The search concerns ZnNiSb (half-Heusler) and asks which strain along [111] under uniaxial stress brings its Fermi velocity to 8.33 ×10⁵ m/s, within 0.01 ×10⁵ m/s. The answer is obtained from LDA calculations in FLEUR MaX-R8.1. Structural relaxation had been performed separately, with PBEsol, before the values reported here were computed. Calculations are available only at 0, +0.5, +1 and +1.5 %.

Initially, a run is made at 0 %. It returns 8.53 ×10⁵ m/s. A value that is too high at the very edge of the range leaves only one direction open. Accordingly, +0.5 % is tried next, with a result of 8.48 ×10⁵ m/s. The change was in the right direction, though insufficient. Continuing further, a run at +1 % gives 8.41 ×10⁵ m/s. A straight line through the last two runs reaches the target at about +1.57 %. The nearest available setting lies at +1.5 %, where the result is 8.33 ×10⁵ m/s. This is within the tolerance of the target, and the search ends here.